Our task is to find the pressure at which TiO2 (C2/m) has a density of 3.92 g/cm³, within 0.01 g/cm³. Calculations with PBEsol, run in the unnamed code, will answer it. Only the settings -2, -1, 0, 0.3, 0.7, 1.5, 3, 5, 7.5 and 10 GPa are open to calculation, and no values in between can be tried.

We begin at 0 GPa and obtain 3.74 g/cm³. So far the value is too low. Physics gives a clear hint here: pressure raises the density. Following that hint, we move to 1.5 GPa and obtain 3.77 g/cm³. A straight line through the last two runs reaches the target at about 9.00 GPa. The nearest setting available is 10 GPa, which gives 3.92 g/cm³. This result lies within the tolerance, which completes the search.

All of these runs are gathered in the table that follows, listed in the order in which they were done.

| pressure (GPa) | density (g/cm³) |
|---|---|
| 0 | 3.74 |
| 1.5 | 3.77 |
| 10 | 3.92 |